# Finding the biaxial strain in the (001) plane at which MgPb2SeS2 (Immm) reaches a target density

The goal is to find the biaxial strain in the (001) plane that brings the density of MgPb2SeS2 (Immm) to 6.61 g/cm³, with a tolerance of 0.02 g/cm³. Each run is a revPBE calculation in GPAW 26.7.0. In this exercise, calculations are limited to -3.6, -2.4, -1.2 and 0 %.

The calculation at -1.2 % comes out at 6.40 g/cm³.

The current value is too low. We know that stretching a crystal usually lowers its density. That points to -3.6 % as the next setting, and it gives 6.61 g/cm³.

The result is within the tolerance, and the search is finished after two runs.